Setting the transverse strain of ZrTiPb2O6 (P4mm) by adjusting the strain along [110] under uniaxial stress

The transverse strain of ZrTiPb2O6 (P4mm) depends on the strain along [110] under uniaxial stress, and the task is to find the setting at which it equals -0.6 % within 0.1 %. All calculations use PBE in CP2K 2026.2. The calculations are possible at the settings -1, -0.5, +0.5 and +1 % and at no others.

The search begins at -1 %, where the result is 0.6 %. So far the value is too high. Since a crystal that is stretched in one direction usually shrinks across it, the next setting should lie on the side that corrects this, and -0.5 % was chosen. It gave 0.3 %.

A linear estimate from the last two points puts the target at roughly +1.00 %. The next run is therefore made at +1 %, the nearest available setting, and gives -0.6 %. With this result the target of -0.6 % is met within the tolerance, and the search ends.